Finding the strain along [010] under uniaxial stress that gives NbMnB4 (Pmmm) a chosen density

The aim is to find the strain along [010] under uniaxial stress at which NbMnB4 (Pmmm) has a density of 6.377 g/cm³, within 0.010 g/cm³. The runs were made with PBEsol in the unnamed plane-wave code. Calculations can be run only at the settings -3, -1.5, 0, +1.5 and +3 %, so the answer has to be taken from among these values.

The first run, at 0 %, gives 6.321 g/cm³. It is known that stretching a crystal usually lowers its density. As the value obtained so far is too low, the search moves to −1.5 %, and the result there is 6.378 g/cm³. Since this falls within the tolerance, the search is complete after two runs. Interpolated between the runs, the setting that gives exactly 6.377 g/cm³ is close to −1.47 %.